At which biaxial strain in the (100) plane does AlGa4N5 (I-4m2) attain an in-plane stress of 2.971 GPa, within 0.600 GPa? PBE calculations in VASP 6.6.1 address this. Runs are available at -1.5, -0.75, +0.75 and +1.5 % and at no intermediate values.

At +1.5 %, the initial calculation yields 5.628 GPa. Physical reasoning sets the next step: more stretching needs more tensile stress. As the value is too high, the search continues at −0.75 % and obtains −2.969 GPa. Following a straight line through the latest pair of runs points to roughly +0.80 %. The calculation at +0.75 % returns 2.872 GPa. Agreement with the target of 2.971 GPa is within the tolerance, which concludes the search after three runs.